# Matching a required transverse speed of sound within crystals of space group P4/mmm that contain oxygen

Which of 13 crystals of space group P4/mmm that contain oxygen has a transverse speed of sound of 3.58 km/s within 0.07 km/s? Candidates are calculated one at a time with PBE in the unnamed code.

Known mean atomic mass for all candidates:

```
candidate  mean atomic mass (u)
SrSn2PbO6                    63
Sr2NbSnO6                    48
GaPb2SbO6                    70
LiTi2BiO6                    41
HfTi2PbO6                    58
BaHfSO2                      76
NaLaZr2O6                    44
SrCaSn2O6                    46
K2TaVO6                      41
Ba2ZrSnO6                    58
KLaHf2O6                     63
HfAl2PbO6                    54
La2YAl3O9                    39
```

Among crystals of space group P4/mmm that contain oxygen, mean atomic mass and transverse speed of sound mostly move in opposite directions in earlier results: a higher mean atomic mass goes with a lower transverse speed of sound. The search uses this.

1. The search starts with NaLaZr2O6, which gives 3.81 km/s.
2. Since the value exceeds the target, Sr2NbSnO6 is chosen next for its higher mean atomic mass of 48 u. Result: 3.58 km/s.

This crystal satisfies the requirement, so no further candidates are checked. Total: two runs.